**Which of the crystals that contain germanium has the wanted band gap**

Among 11 crystals that contain germanium, we look for one with a band gap of 2.3 eV ± 0.1 eV. Candidates are calculated one by one with PBE+D3(BJ) in VASP. Known beforehand is the mean atomic mass of every candidate:

```
candidate     structure  mean atomic mass (u)
CdGeI2O2           Pmm2                    78
HfTi2GeO8          Pmm2                    40
LiGeH3O3         Pna2_1                    16
GeSn3SeS7          P3m1                    61
Si6GeSn5             Cm                    70
HfGeSn3Se5S5       P3m1                    77
CdGeCl2O2          Pmm2                    48
GeSn3O8            P2/m                    46
CdGeBr2O2          Pmm2                    63
SiGeSb2             R3m                    86
In2CdGeO6         P-6m2                    51
```

In earlier results for crystals that contain germanium, mean atomic masses and band gaps mostly move in opposite directions. A higher mean atomic mass thus suggests a smaller band gap. First candidate: HfGeSn3Se5S5, with 0.1 eV. To raise the result, the next crystal has a lower mean atomic mass: HfTi2GeO8, 40 u, giving 2.3 eV. With this result the target 2.3 eV is met, and this crystal is the answer.